This section identifies which of 12 crystals that contain nickel has a mean nearest-neighbour distance of 2.388 Å, within 0.009 Å. The mean nearest-neighbour distance is calculated for one candidate at a time with WC in GPAW 26.7.0.

The candidates and their previously known mean atomic mass are as follows.

| candidate | mean atomic mass (u) |
|---|---|
| InNiCu2 (F-43m) | 75.15 |
| NbNiSi (half-Heusler) | 59.89 |
| Ni2SeS (R-3m) | 57.10 |
| Zr2NiPt (P4/mmm) | 109.06 |
| TiNiSi (half-Heusler) | 44.88 |
| MgZnNi2 (Heusler) | 51.77 |
| SrNi2Ge2 (I4/mmm) | 70.05 |
| NiCu (R-3m) | 61.12 |
| TaNiSi (half-Heusler) | 89.24 |
| VNiSi (half-Heusler) | 45.91 |
| MnNi2Sn (Heusler) | 72.76 |
| MnGaNi2 (Heusler) | 60.51 |

For crystals that contain nickel, previous results show a larger mean nearest-neighbour distance in most cases where the mean atomic mass is higher. This relation directs the search.

The search begins with MgZnNi2, whose mean nearest-neighbour distance comes out as 2.524 Å.

A result above the target calls for a crystal with a lower mean atomic mass. The next candidate, TiNiSi (44.88 u), gives 2.393 Å.

This crystal is therefore the one sought, and the search ends.